The task is to find the strain along [010] under uniaxial stress at which SnSiO4 (P2) has a uniaxial stress of −0.3 GPa, to within 0.1 GPa. The calculations use r2SCAN in VASP. The available settings are -2, -1, +1 and +2 %, and no others can be used for a run.

The starting run at +1 % comes out at 0.3 GPa. At this point the value is too high. Recall that more stretching needs more tensile stress. Following this, we move to −2 %, which gives −0.6 GPa.

From the last two runs, a straight line suggests −1.0 %. We take the nearest available setting, −1 %, and obtain −0.3 GPa. Since this lies within the tolerance, we stop here.